The aim is to find the pressure at which Ga2S3 (R-3m) has a lattice parameter a of 3.521 Å, within 0.003 Å. The lattice parameter a is calculated with r2SCAN+D3(BJ) in VASP. Only the settings 0, 1.5, 3, 4.5 and 6 GPa are accessible to the calculations.

The search starts at 1.5 GPa, which gives 3.505 Å.

0 GPa is chosen next because the value so far is too low and pressure usually shortens the lattice parameters. It gives 3.521 Å. The result matches 3.521 Å within the tolerance. The search ends here.